Which of 11 crystals of space group P3m1 that contain lead has a volume per atom of 26.992 Å³ within 0.900 Å³? Candidates calculated in turn with PET-OMat-S using UPET.

Known mean atomic mass for all candidates:

```
candidate    mean atomic mass (u)
MgPb3Te2Se2                132.38
Cd5PbS6                     80.13
GePb3C2                    119.71
KNaPb7                     168.05
Ge2PbC3                     64.75
Si3Ge5Pb3C                  90.08
Hg2Pb2SeS3                 123.84
K3NaPb8                    149.82
GeSn2Pb                    129.31
Ge6SnPb                     95.21
SiPbC2                      64.83
```

The choice of candidates relies on earlier results for crystals of space group P3m1 that contain lead, in which a higher mean atomic mass has mostly come with a larger volume per atom.

1. Began with GeSn2Pb, which gives 35.044 Å³.
2. Above target. The next candidate, Ge6SnPb, has a lower mean atomic mass of 95.21 u and returns 27.344 Å³.

Accepted as the crystal looked for. Total: two runs.